My aim was to find the strain along [001] under uniaxial stress for which the uniaxial stress of Ni3Ag3Sn2 (Pmm2) comes to 0.6 GPa with an accuracy of 0.1 GPa. I did this with MACE-MPA-0 in MACE 0.3.16. Only -1.6, -0.8, +0.8 and +1.6 % could be used as settings in my runs.

I began with a run at −1.6 %, which gave −0.6 GPa.

Because more stretching needs more tensile stress, and my value was too low, I tried −0.8 % next and obtained −0.3 GPa.

The straight line through the two most recent points meets the target at about +1.60 %, so I chose +1.6 % as the nearest possible setting. This gave 0.6 GPa.

The result is within the tolerance, which ended the search after three runs.